Target: a density of 5.819 g/cm³ for WO3 (ReO3 type), within 0.100 g/cm³. The setting varied is share of W replaced by Mo, and each run uses CHGNet 0.3.0 in the chgnet package. No settings other than 0, 25, 50, 75 and 100 % are available for calculation.

Starting at 25 % gives 6.061 g/cm³.

The value is too high. With only one run the direction is unknown, so a second run follows at 50 %, giving 5.448 g/cm³. The target of 5.819 g/cm³ sits between the results for 25 % and 50 %, two neighbouring settings, and neither is close enough. 25 % gives the nearer value, 6.061 g/cm³. A linear fit between the two suggests about 35 %.